The aim was to find the pressure that brings the change in volume per atom of LiI (rock salt) to -8.1 %, within 0.4 %. The calculations used PBE in CP2K. Only the settings 1, 2, 3 and 4 GPa can be computed.

A first calculation at 3 GPa yielded -10.8 %. The value was too low, but one run cannot show the direction. We therefore ran a second calculation at 2 GPa and obtained -7.9 %.

This meets the tolerance. In total, the search required two runs. Between the runs, the value of -8.1 % would be reached at roughly 2.07 GPa.